We look for the biaxial strain in the (001) plane that brings the minimum direct gap of Li4VInO6 (Cm) to 2.61 eV. A deviation of 0.01 eV is allowed. The method is PBE, in CP2K. The choice of setting is limited to -1, -0.5, 0, +0.5 and +1 %.

First run: 0 %. Result: 2.57 eV. Too low, and one run gives no direction. A second run follows at −0.5 %. It gives 2.54 eV. From the last two runs, a straight line puts the target at about +0.67 %. The nearest setting is +0.5 %. There we get 2.59 eV. A straight line through the last two runs reaches the target at about +0.90 %. The nearest available setting is +1 %. It gives 2.61 eV. The value lies within the tolerance, so we stop.